Which of these 11 crystals of space group P4_2/mnm has a formation energy of -0.502 eV/atom, give or take 0.100 eV/atom? We go through them one by one, computing the formation energy with PBE in the unnamed code. To start with, this is the mean nearest-neighbour distance of each candidate from earlier calculations:

<table>
<tr><th>candidate</th><th>mean nearest-neighbour distance (Å)</th></tr>
<tr><td>Ta2Al</td><td>2.67</td></tr>
<tr><td>WO2</td><td>1.98</td></tr>
<tr><td>SnO2</td><td>2.09</td></tr>
<tr><td>TiO2</td><td>1.96</td></tr>
<tr><td>SiO2</td><td>1.77</td></tr>
<tr><td>HfNi4As2</td><td>2.42</td></tr>
<tr><td>IrO2</td><td>1.98</td></tr>
<tr><td>AlW2</td><td>2.57</td></tr>
<tr><td>VO2</td><td>1.92</td></tr>
<tr><td>V2Al</td><td>2.48</td></tr>
<tr><td>HfO2</td><td>2.10</td></tr>
</table>

What guides the choice is a trend in earlier results for crystals of space group P4_2/mnm: where the mean nearest-neighbour distance is larger, the formation energy is mostly higher too.

The first candidate is SiO2, with a formation energy of -2.588 eV/atom. We're below the target, so we pick HfNi4As2, whose mean nearest-neighbour distance of 2.42 Å is larger. That gives -0.488 eV/atom. This is the one we wanted, and the search ends after two runs.